Effective electron mass across crystals of space group P4/mmm and the search for a target value

We want to find, among 11 crystals of space group P4/mmm, one with an effective electron mass of 0.27 mₑ, give or take 0.01 mₑ. I calculate the effective electron mass with PBEsol in CP2K 2026.2 for one candidate after the other. The relaxation of the structures was done separately, with PBE, before these calculations. From earlier calculations, the minimum direct gap of each candidate is already known. Here they are:

```
candidate,minimum direct gap (eV)
Ca2TaAlO6,2.29
LaHf2AgO6,1.75
LaYAl2O6,3.35
SrCaZr2O6,3.56
BaSn3Pb2O9,0.91
ZrTiPb2O6,2.13
ScAlBi2O6,0.86
LuYAl2O6,3.52
SrCaSn2O6,0.99
Mg2HfTiO6,1.10
Sr3HfTi2O9,2.12
```

Among crystals of space group P4/mmm, a larger minimum direct gap has mostly gone with a larger effective electron mass in earlier results. That helped decide which candidate to try.

I started with SrCaSn2O6, which gave 0.17 mₑ.

That is too low, so the next candidate has a larger minimum direct gap: LaHf2AgO6, with 1.75 eV. It gave 0.40 mₑ.

The linear estimate from the last two results is a minimum direct gap of about 1.32 eV. The remaining candidate nearest to that is Mg2HfTiO6, at 1.10 eV, and it gave 0.26 mₑ.

That matches the target of 0.27 mₑ within the tolerance, so this is the crystal I was looking for. It took three runs to find it.